Searching point defects in crystals that contain aluminium for a given maximum gap near the Fermi level

Out of 15 point defects in crystals that contain aluminium, which one has a maximum gap near the Fermi level of 2.33 eV, within 0.07 eV? We calculate maximum gap near the Fermi level one candidate at a time with PBEsol in GPAW.

Here is the distance to the site's neighbours of each candidate, from earlier calculations:

| candidate | crystal structure | defect | mean distance to neighbours (Å) |
|---|---|---|---|
| AlGa2As3 | Imm2 | Ge-doped, cell of 30 atoms | 2.509 |
| Al2SbP | P-4m2 | Si-doped, cell of 32 atoms | 2.454 |
| Al5InAs6 | Cm | Sn-doped, cell of 24 atoms | 2.652 |
| Al3Ga2SbAs4 | R3m | Zn-doped, cell of 30 atoms | 2.484 |
| Al2GaAs3 | P3m1 | Ge-doped, cell of 24 atoms | 2.458 |
| AlAs | wurtzite | Ge-doped, cell of 48 atoms | 2.444 |
| Al4AsP3 | Pm | 12.5% Ge | 2.413 |
| Al2B3P5 | Cm | Ge-doped, cell of 30 atoms | 2.330 |
| GaAlAs2 | P3m1 | Si-doped, −0.8% biaxial strain in the (0001) plane, cell of 36 atoms | 2.396 |
| AlInO3 | R3m | 14.3% Ge | 1.984 |
| Al4CdO7 | C2/c | 12.5% Hg | 2.198 |
| Al5Ga2As7 | C2 | Si-doped, cell of 28 atoms | 2.409 |
| Al4As3P | Pmm2 | Sb-doped, cell of 32 atoms | 2.610 |
| HfTiAl4O10 | Amm2 | 10% N | 2.088 |
| AlBN2 | P-4m2 | 12.5% O, −1% biaxial strain in the (001) plane | 1.911 |

Here's a helpful pattern: among point defects in crystals that contain aluminium, the distance to the site's neighbours and the maximum gap near the Fermi level tend to move in opposite directions. A larger distance to the site's neighbours mostly means a smaller maximum gap near the Fermi level.

Starting with Ge-doped AlAs, the result is 1.51 eV.

Since the result is below the target, we pick Al4CdO7 with 12.5% Hg with its smaller distance to the site's neighbours of 2.198 Å. That gives 2.20 eV.

A linear estimate from the last two runs points to a distance to the site's neighbours of around 2.152 Å. So next is HfTiAl4O10 with 10% N, at 2.088 Å, and the result is 2.34 eV.

This crystal fits, and the search ends after three runs.